Runs with HSE06 in VASP were used to locate the pressure at which the minimum direct gap of Sc8AlInN10 (R-3m) equals 2.28 eV to within 0.01 eV. All geometries come from an earlier relaxation with PBE. Runs are restricted to the following settings: 0, 3, 6, 9 and 12 GPa.

The first run, at 6 GPa, gives 2.32 eV.

The value is above the target. With a single point the direction is unknown, so I tried 3 GPa next, which gives 2.34 eV.

Drawing a straight line through the last two results gives roughly 12.0 GPa. The next run is at 12 GPa, the nearest available setting, and gives 2.28 eV.

With this result inside the tolerance, the search is complete after three runs.